The minimum direct gap of 8 crystals of space group C2/m is calculated one by one with GLLB-SC in GPAW until one comes within 0.10 eV of 4.87 eV. Structural relaxation had been done earlier, with rev-vdW-DF2.

For every candidate, the mean atomic mass is known in advance. The values are as follows.

| candidate | mean atomic mass (u) |
|---|---|
| CdSn3O4 | 67 |
| GeSnBi4S8 | 92 |
| SnPbBr4 | 108 |
| GeSnBi4Se8 | 119 |
| CdSnCl4 | 62 |
| PtSnSe3S | 97 |
| Tl2SnTe3 | 152 |
| GeSnBi4Te8 | 146 |

Since earlier results for crystals of space group C2/m show that those with a higher mean atomic mass mostly have a smaller minimum direct gap, the mean atomic mass of each candidate offered a guide to where its minimum direct gap would lie. GeSnBi4S8 is calculated first. Its minimum direct gap is 1.23 eV. The result is too low. Turning to a lower mean atomic mass, the next candidate is CdSnCl4 (62 u), which gives 4.88 eV. The search ends here, as this crystal is the one that was looked for.